I wanted the pressure at which PbTe (rock salt) has a density of 8.11 g/cm³, to within 0.02 g/cm³. To find it, I ran r2SCAN in GPAW. I have 0, 0.5, 1 and 2 GPa to choose from when setting up runs, and nothing in between.

I started at 1 GPa, which gives 8.20 g/cm³. The result so far is too high. Since pressure raises the density, I moved to 0 GPa, which gives 8.01 g/cm³. Drawing a straight line through the last two results puts the target near 0.53 GPa. So next is 0.5 GPa, giving 8.11 g/cm³. This meets the target of 8.11 g/cm³ within the tolerance, and I stopped after three runs.

Below is the full list of runs, in the same order as I carried them out.

```
pressure (GPa)  density (g/cm³)
1                          8.20
0                          8.01
0.5                        8.11
```